The aim here is to find the pressure at which the lattice parameter c of Ta2NbC3 (P-3m1) reaches 7.7332 Å, to within 0.0030 Å. This was done with calculations using PET-MAD-S 1.6 in UPET. For this part of the report, the only settings that could be modelled were 0, 1.5, 3 and 6 GPa.

At 0 GPa, the first calculation gives 7.7513 Å. It is known that pressure usually shortens the lattice parameters. As the result up to this point was too high, this pointed towards 3 GPa, which gave 7.7187 Å. The last two runs, joined by a straight line, point to about 1.7 GPa. At 1.5 GPa, the closest setting to that, the value is 7.7348 Å. As this falls within the tolerance, no further runs were needed.